We look for the pressure that gives CaSiO3 (cubic perovskite) a lattice parameter a of 3.562 Å, to within 0.002 Å. Each run is an r2SCAN calculation in VASP. We may pick from 0, 3, 6 and 9 GPa. No other setting can be run.

First try: 0 GPa. This gives 3.575 Å. Here the result is too high. It is known that pressure usually shortens the lattice parameters. Following this, we try 3 GPa. It yields 3.561 Å. The result matches 3.562 Å within the tolerance. We stop here.